Runs with PBEsol in VASP determine at which strain along [001] under uniaxial stress the volume per atom of Sc4InN5 (C2/m) equals 11.364 Å³, within 0.010 Å³. We can run calculations only at -1.6, -0.8, 0, +0.8 and +1.6 %.

We start at 0 % and obtain 11.473 Å³. The value so far is too high. Since stretching a crystal usually gives it more volume, the search moves to −0.8 %, which gives 11.419 Å³.

A straight line through the last two runs reaches the target at about −1.61 %. The nearest available setting is −1.6 %, which gives 11.366 Å³. The result matches the target of 11.364 Å³ within the tolerance, and the search stops after three runs.

All runs described above appear in the table below, in the order in which they ran.

```
strain (%)  volume per atom (Å³)
0                         11.473
−0.8                      11.419
−1.6                      11.366
```